Dependence of the density of states near the Fermi level of FeCo2NiB2 (Fmm2) on the biaxial strain in the (100) plane and search for a target value

The aim is to identify the biaxial strain in the (100) plane for which the density of states near the Fermi level of FeCo2NiB2 (Fmm2) equals 0.943 states/eV per atom to within 0.004 states/eV per atom. This is addressed by calculations with SIESTA 5.4.2 at the WC level. The geometries were not relaxed in these calculations but had been optimized earlier with PBEsol. Only the settings -3, -2, -1 and 0 % could be sampled in the runs.

The search is started at 0 %, which yields 1.001 states/eV per atom. Since the value at the extreme setting used first was too high, the search was continued on the only remaining side, with −2 %. A value of 0.946 states/eV per atom was obtained. Since the deviation from 0.943 states/eV per atom is within the tolerance, this setting was accepted and the search was terminated after two runs.